### Finding the biaxial strain in the (11-20) plane that gives ZnS (P6_3mc) a chosen band gap

For ZnS (P6_3mc), we searched for the biaxial strain in the (11-20) plane at which the band gap equals 2.120 eV to within 0.008 eV, using PBEsol as implemented in GPAW 26.7.0. Runs could be performed only at -0.8, 0, +0.8 and +1.6 %.

A first run at 0 % gives 2.103 eV. This falls short of the target. A second run, at -0.8 %, is needed to see which way the value moves, and it gives 2.124 eV. This is within the tolerance of the target, and the search ends here. Between the runs, an interpolated estimate for exactly 2.120 eV is about -0.648 %.